The aim is to find the number of layers at which the band gap of CuCl (P4_2/ncm) reaches 4.11 eV, within 0.02 eV. This is determined by a series of HSE06 calculations in VASP 6.6.1. Prior to these calculations, all structures were relaxed with PBE+D3(BJ). Calculations are available only at the following settings: 1, 2, 3 and 4 layers.

The first run, at 3 layers, gives 3.78 eV. This is below the target, and a single run does not show in which direction to move. A second run is therefore made at 1 layer, giving 4.10 eV. This agrees with the target of 4.11 eV within the tolerance, and the search ends after two runs.